We want the phonon-limited electron mobility at 300 K normal to the strained plane of YAlN2 (P3m1) to be 316.83 cm²/(V s), within 5.00 cm²/(V s). The question is which biaxial strain in the (0001) plane gives this. Calculations with PBEsol in Quantum ESPRESSO 7.5 answer it. The mobility also draws on other calculations: HSE06 bands from VASP, and GGA electron–phonon couplings from Quantum ESPRESSO. Only the following settings can be computed: -3, -1.5, 0, +1.5 and +3 %.

The first run is at 0 %. It gives 268.28 cm²/(V s). The value falls short of the target. A second point is needed to see the trend. At +1.5 % we get 236.84 cm²/(V s). A linear estimate from the last two runs gives about -2.3 %. The nearest available setting is -3 %. There we get 319.89 cm²/(V s). The target of 316.83 cm²/(V s) is reached within the tolerance. The search ends after three runs.